## Target mean nearest-neighbour distance for In2S3 (R-3c): search over share of In replaced by Ga

The share of In replaced by Ga is sought at which In2S3 (R-3c) has a mean nearest-neighbour distance of 2.5289 Å, to within 0.0090 Å. The mean nearest-neighbour distance is calculated with PBE using the unnamed code. Calculations are available only at the following settings: 0, 25, 50, 75 and 100 %.

The first run, at 0 %, gives 2.5934 Å. The first run used the extreme setting at one end of the available range, and its value was already too high. Only settings on one side of it could therefore bring the value down, and the next run used 50 %, which gave 2.4369 Å.

Linear estimation from the last two runs places the target near 21 %. The closest available setting, 25 %, gives 2.5261 Å. This lies within the tolerance of the target value, and the search ends here.